Phonon-limited hole mobility at 300 K in the strained plane of AlInAs2 (P-4m2) as a function of biaxial strain in the (001) plane

The aim is to find the biaxial strain in the (001) plane at which the phonon-limited hole mobility at 300 K in the strained plane of AlInAs2 (P-4m2) reaches 184.18 cm²/(V s), within 10.00 cm²/(V s). This is determined by calculations with PBEsol in Quantum ESPRESSO. For the mobility, the bands were fitted to HSE06 in VASP, and the electron–phonon couplings come from a GGA in Quantum ESPRESSO. Calculations can be carried out only at the following settings: -1, 0, +1 and +2 %.

A first calculation at 0 % gives a value of 376.98 cm²/(V s). With the value too high and the trend unknown, the next run is placed at +1 %, giving 287.83 cm²/(V s). The straight line through the two most recent points crosses the target at about +2.2 %. A run at +2 %, the nearest available setting, gives 181.37 cm²/(V s). With 181.37 cm²/(V s) at +2 %, the target is met after three runs.